The mean nearest-neighbour distance of Si2GeC (R3m) as a function of strain along [0001] under uniaxial stress

We searched for the strain along [0001] under uniaxial stress that brought the mean nearest-neighbour distance of Si2GeC (R3m) to 2.050 Å, to within 0.001 Å, using PET-OMat-S calculations in UPET. Only a fixed set of settings was available for the simulations: -3, -1.5, 0, +1.5 and +3 %.

The search began at -3 %, which gave 2.033 Å. With the current value too low, the search drew on a basic fact: stretching a crystal usually moves its atoms apart. Following it, the next run was made at 0 % and gave 2.044 Å. A straight line through the last two runs reached the target at about +1.6 %. The nearest available setting was +1.5 %, which gave 2.050 Å. That settled it. The result lay within the tolerance, and three runs had been enough.